The lattice parameter a of KNbO3 (R3m) is to reach 5.6850 Å, within 0.0070 Å, by a suitable choice of share of K replaced by Rb. Calculations with HSE06 in the unnamed plane-wave code find it. The search is restricted to 0, 33.3, 66.7 and 100 %, since no other settings can be run.

We begin at 33.3 % and obtain 5.7043 Å.

Too high. A single run does not tell the direction, so we try 100 % as well and get 5.7738 Å.

A straight line through the last two runs reaches the target at about 15 %. The nearest available setting is 0 %, which gives 5.6707 Å.

The target 5.6850 Å falls between the results for the adjacent settings 0 % and 33.3 %, and neither lies within the tolerance. The closest result is 5.6707 Å, for 0 %. A linear estimate gives about 14 %.